Using GFN1-xTB in tblite 0.8.0, we searched for the biaxial strain in the (0001) plane that brings the mean nearest-neighbour distance of Ge5C (P-62m) to 2.1334 Å, with a tolerance of 0.0010 Å. The set of settings we were able to run comprises -1, 0, +1 and +2 % and nothing else.

The first run, at 0 %, gave 2.1369 Å. Since stretching a crystal usually moves its atoms apart, and the value found so far was too high, the search shifted to -1 %, where the result was 2.1306 Å. With the neighbouring settings -1 % and 0 % bracketing the target of 2.1334 Å but neither result within the tolerance, the search concluded without success. Of the two, -1 % came nearest, at 2.1306 Å. Linear interpolation between them gives an estimate of about -0.6 %.